Locating the shear strain between [1-100] and [11-20] at which GeTe (R3m) reaches a target mean nearest-neighbour distance

For GeTe (R3m), we vary the shear strain between [1-100] and [11-20] until the mean nearest-neighbour distance matches 2.834 Å within 0.001 Å. All runs use MACE-MPA-0 in MACE 0.3.16. The available settings are limited to 0, +1.5, +3 and +4.5 %.

A first run at +4.5 % gives a value of 2.829 Å.

The result at the extreme setting lies below the target, which leaves settings on a single side. Of these, +1.5 % is the next to run, and it returns 2.840 Å.

A straight line through the last two runs reaches the target at about +3.1 %. The nearest available setting is +3 %, which gives 2.834 Å.

This lies within the tolerance of the target, and the search ends here.